I searched for the biaxial strain in the (001) plane at which the minimum direct gap of MgS (rock salt) comes to 3.737 eV, with a tolerance of 0.020 eV, running PBE in FLEUR. I can only run the calculations at -1.5, 0, +1.5 and +3 %, so the answer has to come from one of those settings.

First I tried +3 %. That gives 3.242 eV. A run at one limit of the range gave a value that is too low. The search can only move inward from there. Next comes 0 %, with a result of 3.627 eV. A linear estimate from the last two runs gives roughly −0.9 %, so the next run was at −1.5 %, the closest I can do, with 3.726 eV. This is close enough to 3.737 eV, so no further runs were needed.

Here are all the runs I just described, in the order I made them:

```
strain (%)  minimum direct gap (eV)
3                             3.242
0                             3.627
−1.5                          3.726
```